Screening crystals that contain boron by formation energy

Suppose we need a formation energy of 0.27 eV/atom, within 0.06 eV/atom, and have 12 crystals that contain boron to choose from. Using LDA in CP2K, we calculate the formation energy of one candidate after another.

We start from the volume per atom values of the candidates, which come from earlier calculations:

```
candidate	volume per atom (Å³)
InB5P3N3 (Amm2)	12.918
BP (zinc blende)	11.318
Al3B3AsN5 (Amm2)	11.316
Ga3BP3N (Cm)	15.378
B3SbN2 (P-6m2)	13.674
Al2GaB3N6 (P3m1)	8.116
InBP2 (P3m1)	17.413
GaBSb2 (R3m)	22.423
AlB7N8 (Pmm2)	9.440
B4AsN3 (P-6m2)	10.949
InBAsP (R3m)	18.834
B3AsP2 (Cm)	11.922
```

In earlier results for crystals that contain boron, the formation energy mostly rises with the volume per atom, so a larger volume per atom points to a higher formation energy. This guides our choice.

We start with Al2GaB3N6. Its formation energy comes out as −1.16 eV/atom. The result is below the target, so we move to a larger volume per atom. The crystal InBP2, at 17.413 Å³, gives 0.14 eV/atom. The last two results give a linear estimate of about 18.343 Å³ for the volume per atom. Of the remaining crystals, InBAsP, at 18.834 Å³, is nearest, and it gives 0.13 eV/atom. This is a step in the wrong direction: InBAsP breaks the rule of thumb. More than volume per atom matters here, and we keep looking. Since the value is too low, the next candidate has a larger volume per atom: GaBSb2 with 22.423 Å³, giving 0.28 eV/atom. That is close enough to the target of 0.27 eV/atom, so this crystal is the answer.